### Finding the strain along [0001] under uniaxial stress that gives Al2GaB2N5 (R3m) a chosen minimum direct gap

For Al2GaB2N5 (R3m), I searched for the strain along [0001] under uniaxial stress that gives a minimum direct gap of 3.57 eV within 0.02 eV, using calculations with PBE in VASP 6.6.1. I could only run the calculations at -3.6, -2.4, -1.2 and 0 %.

I started at 0 % and got 3.40 eV. Since I had started at one end of the range and the result was too low, I could only move in one direction. I chose -1.2 % next, and it gave 3.58 eV. The result is within the tolerance, which ended the search after two runs. Between the runs, the value should pass exactly 3.57 eV at about -1.13 %, according to an interpolation.